## Candidates for a given maximum zone-centre phonon frequency without LO shift among crystals of three elements

Among 9 crystals of three elements, a crystal with a maximum zone-centre phonon frequency without LO shift of 1433.89 cm⁻¹, within 20.00 cm⁻¹, is sought. Candidates are calculated one after the other with PBEsol in Quantum ESPRESSO 7.5.

Values of mean nearest-neighbour distance from earlier calculations are given below for each candidate.

```
candidate     structure  mean nearest-neighbour distance (Å)
TiZnN2             P3m1                               1.9721
HfSnC2            P-4m2                               2.1698
Ba2MgO3           P-3m1                               2.5166
YAgSe2             P3m1                               2.6425
GeSnS2               Cm                               2.6216
MgZnO2             Pmmn                               2.1061
Na2CO3             C2/m                               1.6692
ZrHfO4               Pc                               2.0632
TiPtSi     half-Heusler                               2.5274
```

For crystals of three elements, it is known from earlier results that a larger mean nearest-neighbour distance mostly goes with a lower maximum zone-centre phonon frequency without LO shift. Candidates are chosen with this in mind.

1. A first calculation was made for TiPtSi, giving 295.36 cm⁻¹.
2. To bring the result up, a candidate with a smaller mean nearest-neighbour distance is needed. The next calculation is for Na2CO3, with a mean nearest-neighbour distance of 1.6692 Å, and gives 1438.42 cm⁻¹.

This is the crystal that was looked for, and no further candidates are examined. In total, two runs were required.